The question was which biaxial strain in the (010) plane brings the volume per atom of FeNiPdPt (Pmmm) to 13.26 Å³, give or take 0.02 Å³. I answered it with SevenNet-l3i5 runs in SevenNet. The calculations can only be done at -4.5, -3, -1.5 and 0 %, so those are the values to pick from.

I began with a run at 0 %. It came out at 13.73 Å³. The value is too high. From physics, stretching a crystal usually gives it more volume. So the next run uses -3 %. The result is 13.44 Å³.

A straight line through the two latest results hits the target near -4.9 %. The nearest setting is -4.5 %, and there the result was 13.26 Å³. This lies within the tolerance of the target. The search took three runs.

Below is each run I described, in the same order.

```
strain (%)	volume per atom (Å³)
0	13.73
-3	13.44
-4.5	13.26
```